Among 9 crystals with the fluorite structure, the one with a minimum optical phonon frequency of 72.8 cm⁻¹, within 7.0 cm⁻¹, is sought. Candidates are calculated one after another with LDA, using CP2K.

The mean nearest-neighbour distance of each candidate, known from earlier calculations, is listed in the following table.

| candidate | mean nearest-neighbour distance (Å) |
|---|---|
| CoGe2 | 2.40 |
| LaN2 | 2.49 |
| NiGe2 | 2.43 |
| TiH2 | 1.88 |
| NiSi2 | 2.31 |
| GePb2 | 3.02 |
| CoSi2 | 2.28 |
| CuN2 | 2.04 |
| ZrO2 | 2.18 |

The choice was guided by a trend found in earlier results for crystals with the fluorite structure: where the mean nearest-neighbour distance is larger, the minimum optical phonon frequency is mostly lower.

The first candidate is NiGe2, with a calculated minimum optical phonon frequency of 177.6 cm⁻¹. Since the result is too high, LaN2 is chosen next for its larger mean nearest-neighbour distance of 2.49 Å. Its calculated value is 235.2 cm⁻¹. The result for LaN2 moved away from the target, contrary to the rule of thumb, so the mean nearest-neighbour distance does not alone determine the outcome. The search continues. To lower the result, a candidate with a larger mean nearest-neighbour distance is selected: GePb2 (3.02 Å), giving 73.4 cm⁻¹. This crystal is therefore the one sought.